Setting the minimum direct gap of AlN (wurtzite) by strain along [11-20] under uniaxial stress

Using VASP at the PBE level, we searched for the strain along [11-20] under uniaxial stress giving AlN (wurtzite) a minimum direct gap of 4.025 eV, within 0.010 eV. The settings open to us are limited to -1, 0, +1 and +2 %.

The run at 0 % comes out at 4.056 eV. The value lies above the target, so a second point at +1 % was calculated to fix the direction. It gives 3.983 eV. 4.025 eV falls between the results for 0 % and +1 %, two adjacent settings, but neither result is within the tolerance, so no setting qualifies. The best is 0 %, with 4.056 eV. A straight line between them meets the target at roughly +0.4 %.